Searching crystals that contain thorium for a chosen formation energy

Using PET-MAD-S 1.6 in UPET 0.3.1, we calculate the formation energy of 9 crystals that contain thorium one at a time until one reaches −0.49 eV/atom, within 0.05 eV/atom. Earlier calculations give the volume per atom of each candidate, as listed in the following table.

| candidate | structure | volume per atom (Å³) |
|---|---|---|
| Th2Ge | I4/mcm | 27.02 |
| Th2Cu | I4/mcm | 25.64 |
| Th3Y | Cu3Au type | 31.79 |
| ThPb | CsCl type | 30.07 |
| ThSc3As4 | Pm-3m | 22.98 |
| ThGeSe | I4/mmm | 24.27 |
| ThRh2Si2 | I4/mmm | 16.89 |
| ThPb | I4_1/amd | 30.41 |
| ThCd3 | P6_3/mmc | 24.71 |

Within crystals that contain thorium, earlier results link a larger volume per atom to a higher formation energy in most cases, which offers a guide for the search. We begin with ThSc3As4, for which the calculation gives −1.51 eV/atom. Being below the target, this result leads us to ThPb (I4_1/amd), which has a larger volume per atom of 30.41 Å³. The calculation returns −0.46 eV/atom. The search thus ends with this crystal, which matches the target of −0.49 eV/atom within the tolerance. In total it took two runs.